Biaxial strain in the (001) plane needed for a target density in Ba3ZrTi2O9 (Cmmm)

Ba3ZrTi2O9 (Cmmm): vary biaxial strain in the (001) plane until the density is 6.17 g/cm³ (tolerance 0.01 g/cm³). Calculated with rigid-ion Morse using LAMMPS. Runs are available only at -2.4, -1.6, -0.8 and 0 %.

The first calculation, at -2.4 %, gives 6.28 g/cm³.

The result is too high, and stretching a crystal usually lowers its density. That points to -1.6 %, which was run next and gives 6.22 g/cm³.

A line through the last two results gives about -0.93 %. Nearest setting is -0.8 %, result 6.17 g/cm³.

The result is close enough to 6.17 g/cm³. Search ends.